We seek the biaxial strain in the (001) plane at which ZrSiO4 (I-4m2) has a volume per atom of 11.528 Å³. A deviation of 0.020 Å³ is accepted. The volume per atom is calculated with PBE, using GPAW. Runs are possible at -3.6, -2.4, -1.2 and 0 %, and at no other setting.

At 0 %, the starting point, the value is 11.664 Å³. So far the result is too high. It is known that stretching a crystal usually gives it more volume. The search therefore moves to −1.2 %. The value there is 11.515 Å³. This is within the tolerance. No further run is needed. By interpolation, the setting for exactly 11.528 Å³ is about −1.10 %.